The question is which share of Sn replaced by Ge brings the lattice parameter a of BaSn5 (P6/mmm) to 5.4320 Å, within 0.0060 Å. Calculations with MACE-MPA-0 in MACE 0.3.16 answer it. The available settings are 0, 3.33, 6.67 and 20 %. No others can be run.

The search starts at 6.67 %. The result is 5.3951 Å. The value falls short of the target. One run cannot show which way to go. A second run at 3.33 % gives 5.4158 Å.

Fitting a straight line to the last two points puts the target at about 0.7 %. The run at 0 %, the nearest option, gives 5.4353 Å. At 0 %, the result is 5.4353 Å. This meets the target of 5.4320 Å. The search took three runs.